Using r2SCAN in the unnamed code, the pressure was adjusted from run to run to bring the density of Y2HfTiO7 (Cm) to 6.29 g/cm³, within 0.02 g/cm³. The available settings are limited to 0, 2.5, 5 and 10 GPa.

Run 1 is at 0 GPa and gives 6.18 g/cm³. The value so far is too low. Since pressure raises the density, the next run used 2.5 GPa, which gave 6.29 g/cm³. The result at 2.5 GPa, 6.29 g/cm³, is within tolerance. In total, two runs were needed.